The question here is which of 8 crystals of three elements has a volume per atom of 17.4 Å³, within 0.6 Å³. We calculate the volume per atom one candidate at a time with PET-OMat-S in UPET 0.3.1.

To guide the choice we have the mean atomic mass for all candidates, as listed here.

```
candidate,structure,mean atomic mass (u)
Fe3NiAs8,P2/m,69
Cu2SnTe3,Cc,105
TiNiSi2,Pmmn,41
TaTeO,Cmmm,108
La2CoO4,I4/mmm,57
Cd3HgS4,Cm,83
MnMoB8,P2/m,24
ZnCd2Se3,I-4m2,88
```

Earlier results for crystals of three elements show that those with a higher mean atomic mass mostly have a larger volume per atom, and we use this to guide the choice. We begin with Cu2SnTe3. The calculation gives 29.4 Å³. Too high. La2CoO4, whose mean atomic mass is 57 u, is lower in mean atomic mass and gives 13.7 Å³. A straight line through the last two results puts the target at a mean atomic mass of about 68 u. Of the crystals left, Fe3NiAs8 comes closest with 69 u, and it gives 15.5 Å³. If we draw a straight line through the last two points, the target sits near a mean atomic mass of 82 u. The nearest remaining candidate is Cd3HgS4, at 83 u, which gives 26.4 Å³. One thing to write down before we move on: this search finished without a hit. The rule we searched by and the numbers so far both point to a mean atomic mass between 69 u and 83 u, yet none of the candidates left untried has one in that range. Of everything we ran, Fe3NiAs8 came closest, at 15.5 Å³.